Exercise: find the biaxial strain in the (0001) plane for which the strain normal to the plane of Ba2TiVS6 (P-3m1) equals 0.891 % to within 0.080 %. We use SevenNet-0, as implemented in SevenNet. Only the settings -2, -1, +1 and +2 % are available for the calculations.

The first run is at -1 %. It gives 0.432 %.

The value so far is too low. We know that a crystal that is stretched in a plane usually gets thinner across it. This tells us which side to search. The next setting is -2 %, and it gives 0.895 %.

The value matches the target within the tolerance. The search is complete after two runs.